At what share of Br replaced by Cl is the density of TlBr (rock salt) 6.49 g/cm³, to within 0.02 g/cm³? We find out with PBEsol calculations in GPAW. Runs are possible only at 0, 25, 50, 75 and 100 %.

Starting at 100 %, the calculation returns 6.31 g/cm³.

The first run sits at an end of the available range, and its value is too low. This leaves settings on one side only. The next run uses 50 % and gives 6.50 g/cm³.

This lies within the tolerance, so the search ends after two runs.